In this section I try to find which of 12 crystals that contain lanthanum has a heat capacity at 300 K of 22.8 J/(K·mol of atoms) to within 0.1 J/(K·mol of atoms), calculating the heat capacity at 300 K of one candidate after another with PET-OMAD-S in UPET 0.3.1. The following table summarises the volume per atom of each candidate as known from earlier calculations.

| candidate | structure | volume per atom (Å³) |
|---|---|---|
| LaYRu4Si4 | Cmmm | 16.76 |
| La4PS3 | Pm-3m | 25.12 |
| LaRh2Si2 | I4/mmm | 17.13 |
| LaZn5 | P6/mmm | 17.35 |
| La4P3S | Pm-3m | 26.39 |
| La4AsP3 | Pm-3m | 27.52 |
| LaYNb2O8 | C2 | 12.97 |
| LaRu2P2 | I4/mmm | 17.07 |
| LaY3S4 | Pm-3m | 21.46 |
| KLaS2 | R-3m | 28.26 |
| LaRu2As2 | I4/mmm | 18.31 |
| LaIrSi3 | I4mm | 17.67 |

Previous results for crystals that contain lanthanum reveal a tendency for a larger volume per atom to accompany a higher heat capacity at 300 K, and the candidates were chosen with this in mind.

Starting with La4PS3, the heat capacity at 300 K comes out as 24.2 J/(K·mol of atoms). Since the result is too high, I chose a crystal with a smaller volume per atom next, namely LaY3S4 (21.46 Å³), and it gives 23.5 J/(K·mol of atoms). From a linear estimate based on the last two results, the target lies at a volume per atom of about 17.80 Å³. I therefore chose LaIrSi3, the nearest remaining candidate with 17.67 Å³, which gives 23.1 J/(K·mol of atoms). The result is too high, which points to a smaller volume per atom. The next candidate is therefore LaYRu4Si4, with a volume per atom of 16.76 Å³, and it gives 22.3 J/(K·mol of atoms). The value is below the target, so the search moves to a candidate with a larger volume per atom. This is LaZn5, whose volume per atom is 17.35 Å³, and it gives 25.2 J/(K·mol of atoms). Because the last result is too high, LaRu2P2 was taken next, as its volume per atom of 17.07 Å³ is smaller, and the calculation gives 22.8 J/(K·mol of atoms). As this falls within the allowed deviation from 22.8 J/(K·mol of atoms), this crystal is the one that was sought, and the search stopped here.